## Selection from crystals that contain chromium by volume per atom

Among 15 crystals that contain chromium, one with a volume per atom of 13.4 Å³ within 0.5 Å³ is searched for. Each candidate is calculated in turn with PBE using VASP. Known values of the mean atomic mass for all candidates are as follows.

```
candidate     structure  mean atomic mass (u)
TbCrC4             Pbam                  43.2
YCrB4              Pbam                  30.7
Sr2VCrO6         P4/mmm                  37.4
Cr4InCuS8         F-43m                  45.9
PrCr2Sb        I4_1/amd                  91.7
CrFeAs2P6          C2/c                  44.4
Cr4GaCuS8         F-43m                  42.7
ZrCrCu6            Pmm2                  65.6
Sc2Cr3Co9As7        P-6                  61.9
VCr2Re9B4          Amm2                 117.1
Li2MnCr3O8       P6_3mc                  25.2
SrCaCr2Bi4         P4mm                 133.5
Cr4SiSb2         I4/mcm                  68.5
TaV4CrO12          Cmmm                  34.9
CaZn6CrAl3     P6_3/mmc                  51.4
```

Among crystals that contain chromium, a higher mean atomic mass has mostly been found together with a larger volume per atom in earlier calculations, and the search is guided accordingly. A volume per atom of 15.7 Å³ is obtained for Cr4SiSb2, the first candidate. The result is too high. Sc2Cr3Co9As7, whose mean atomic mass is lower at 61.9 u, follows and gives 13.5 Å³. The crystal sought is thus identified after two runs.